Among 12 crystals that contain tellurium, one with a formation energy of -0.143 eV/atom, within 0.020 eV/atom, was sought. Each candidate was calculated in turn with rev-vdW-DF2 in Quantum ESPRESSO.

For each candidate the mean nearest-neighbour distance was known from earlier calculations, as listed in the following table.

```
candidate            mean nearest-neighbour distance (Å)
Mo3TeSe5 (Cm)                                      2.556
SnSb2Te2Se2 (R3m)                                  2.930
GeBiTe3 (P-31m)                                    2.688
MoSnTe4 (P-6m2)                                    2.920
Ge3SnTeSeS2 (Pm)                                   2.531
GaSbTe2Se (R3m)                                    2.868
Al2TeSe (P-3m1)                                    2.565
Ge3PbTe2SeS (Pm)                                   2.620
GeBi2Sb2Te7 (P-3m1)                                3.060
HfTeSe (P-3m1)                                     2.741
GaInGe2Te5 (R3m)                                   2.864
TiMoTe4 (C2/m)                                     2.750
```

Previous results for crystals that contain tellurium indicated that the formation energy mostly rose with the mean nearest-neighbour distance, those with a larger mean nearest-neighbour distance having a higher formation energy. The search followed this.

Ge3PbTe2SeS came first and gave a formation energy of -0.241 eV/atom. The result was too low. Next came GeBiTe3, with a larger mean nearest-neighbour distance of 2.688 Å, which gave -0.151 eV/atom. GeBiTe3 gave -0.151 eV/atom, which met the target. In all, two runs were made.